**Searching among crystals that contain tantalum for a crystal with a chosen volume per atom**

This search looks among 14 crystals that contain tantalum for a volume per atom of 16.6 Å³ within 0.2 Å³. Each candidate is calculated in turn with PET-OMat-S in UPET 0.3.1. Below, each candidate is listed with its known mean atomic mass.

```
candidate         mean atomic mass (u)
TaW4 (R-3m)                        183
TaNbFe2O8 (Imm2)                    43
TaNb2P3 (Imm2)                      77
Ta2NbC3 (Cmcm)                      82
TaCrN2 (P-6)                        65
Ta3Nb3C4N2 (C2)                     75
TaV2W (Heusler)                    117
TaVC2 (I4_1/amd)                    64
TaMoN2 (P-6)                        76
TaNb4C5 (C2/m)                      61
TaAgN2 (R-3m)                       79
Zr3Ta2CN4 (Amm2)                    70
Ta5VC4 (P-3m1)                     100
TaNb4P5 (Amm2)                      71
```

Guiding the choice is a rule from earlier results for crystals that contain tantalum: a higher mean atomic mass mostly comes with a larger volume per atom.

The search begins with TaNbFe2O8, which gives 11.6 Å³. The value lies below the target. A candidate with a higher mean atomic mass is needed. TaV2W, at 117 u, gives 15.2 Å³. Too low. Next is TaW4, whose mean atomic mass of 183 u is higher, with a result of 16.5 Å³. Here the result is within the tolerance around the target 16.6 Å³, so this is the crystal sought.